**A crystal with the wanted effective hole mass, picked from crystals that contain tellurium**

Which of these 9 crystals that contain tellurium has an effective hole mass of 2.128 mₑ, give or take 0.070 mₑ? We work through them one by one with PBE runs in VASP 6.6.1.

For a start, here is the minimum direct gap of each candidate from earlier calculations.

<table>
<tr><th>candidate</th><th>structure</th><th>minimum direct gap (eV)</th></tr>
<tr><td>MgZn2HgTe4</td><td>Cm</td><td>0.57</td></tr>
<tr><td>Li2GeTeO6</td><td>R3</td><td>1.86</td></tr>
<tr><td>Rb2Pd3Te4</td><td>Fddd</td><td>0.64</td></tr>
<tr><td>MgCd2HgTe4</td><td>Amm2</td><td>0.34</td></tr>
<tr><td>Cs4Cu6Te5</td><td>P31m</td><td>1.98</td></tr>
<tr><td>Mg5TeSe2S2</td><td>R3m</td><td>1.34</td></tr>
<tr><td>ZnPb4Te3S2</td><td>Cm</td><td>1.27</td></tr>
<tr><td>Zn3GeTeSe2S</td><td>Pm</td><td>1.31</td></tr>
<tr><td>GeTe</td><td>rock salt</td><td>0.38</td></tr>
</table>

For crystals that contain tellurium, past results show minimum direct gap and effective hole mass mostly rising together: a larger minimum direct gap, a larger effective hole mass. That steers the search. Starting with GeTe: 0.033 mₑ. Too low, so we chose Li2GeTeO6, with a larger minimum direct gap of 1.86 eV. It gives 2.143 mₑ. This is the crystal we were looking for, found after two runs.